## Search over biaxial strain in the (0001) plane for a target minimum direct gap in MgGeN2 (R3m)

We want to know the biaxial strain in the (0001) plane at which MgGeN2 (R3m) has a minimum direct gap of 0.416 eV, to within 0.010 eV. The runs below were done with revPBE+D3(BJ) in Quantum ESPRESSO. Before these calculations, all structures had been relaxed with PBEsol. Keep in mind that runs exist for -0.75, 0, +0.75 and +1.5 % only.

At 0 %, the first run gives 0.338 eV. This value is too low. With only one run we cannot tell in which direction to move, so we try +0.75 % next and get 0.267 eV. From a linear estimate based on the last two runs, the target should lie at about −0.82 %. Running at −0.75 %, the closest available setting, gives 0.414 eV. With this result the target of 0.416 eV is met, and the search ends.